Which of 11 films with (001) faces has a surface energy of 1.4 J/m², within 0.1 J/m²? The surface energy is calculated with PET-MAD-S 1.6 in UPET 0.3.1, one candidate at a time. For each candidate, the mean nearest-neighbour distance is known from earlier calculations:

```
candidate,crystal structure,film,mean nearest-neighbour distance (Å)
YGe(001),Cmcm,11.9 Å,2.7799
AuPdSn6Bi2(001),P2,17.6 Å,2.8257
ScB12(001),Fm-3m,3.7 Å,1.7214
HfTi2V2N5(001),Immm,22.4 Å,2.0651
BiSb(001),P2/c,9.6 Å,2.9080
Zr3CN2(001),I4/mmm,6.9 Å,2.2632
Sc2SnO5(001),Cmcm,5.2 Å,1.9491
WMoC(001),P2_1/c,12.1 Å,2.0767
Zr2Ti3N5(001),C2/m,14.6 Å,2.0917
CaI2(001),Pnnm,9.1 Å,3.0339
PtBiTe(001),P2_13,6.8 Å,2.7202
```

Among films with (001) faces, a larger mean nearest-neighbour distance has mostly gone with a lower surface energy in earlier results, and the search uses this as a guide.

The first candidate is WMoC(001), with a surface energy of 3.3 J/m². Since the value is above the target, the next candidate has a larger mean nearest-neighbour distance: YGe(001) at 2.7799 Å, giving 1.1 J/m². From a straight line through the last two points, the target lies at a mean nearest-neighbour distance of about 2.6840 Å, so PtBiTe(001), the nearest remaining candidate at 2.7202 Å, is next and gives 0.5 J/m². For PtBiTe(001), the rule of thumb fails: the result moved away from the target. The mean nearest-neighbour distance alone does not settle the matter, so the search goes on. Since the value is below the target, the next candidate has a smaller mean nearest-neighbour distance: Zr3CN2(001) at 2.2632 Å, giving 1.4 J/m². This crystal fits the requirement within the tolerance, which completes the search after four runs.